# Selecting from crystals that contain silicon by maximum zone-centre phonon frequency without LO shift

The question is which of 12 crystals that contain silicon has a maximum zone-centre phonon frequency without LO shift of 878 cm⁻¹, within 20 cm⁻¹. The maximum zone-centre phonon frequency without LO shift is calculated for one candidate at a time with PBEsol in the unnamed plane-wave code. Values of the mean nearest-neighbour distance from earlier calculations are available for all candidates and are collected below.

\begin{tabular}{lrr}
\hline
candidate & structure & mean nearest-neighbour distance (Å) \\
\hline
W2SiC & Pmm2 & 2.2750 \\
SiGe5N8 & R-3m & 1.9072 \\
Pt8Si3Ge & P2/m & 2.4571 \\
Si11Ge & P3m1 & 2.3545 \\
Hf2Ti5IrSi8 & Pm & 2.4912 \\
HfSiO4 & I4\_1/a & 1.7361 \\
TaPdSi & P-62m & 2.4911 \\
HfNbSi & Ima2 & 2.6464 \\
Pt3Si2 & P-3m1 & 2.4559 \\
SiGe & I-4m2 & 2.5594 \\
Zn2SiO4 & Pbam & 1.8524 \\
TiTa3Si2 & Fmm2 & 2.5762 \\
\hline
\end{tabular}

The choice of the next candidate is guided by earlier results for crystals that contain silicon, in which a larger mean nearest-neighbour distance is mostly accompanied by a lower maximum zone-centre phonon frequency without LO shift. The first calculation concerns TaPdSi. Its maximum zone-centre phonon frequency without LO shift comes out at 390 cm⁻¹. Since the value falls short of the target, the next candidate should have a smaller mean nearest-neighbour distance. The calculation for HfSiO4, whose mean nearest-neighbour distance is 1.7361 Å, gives 878 cm⁻¹. The result matches the target of 878 cm⁻¹ within the tolerance, so this crystal is the one sought, found after two runs.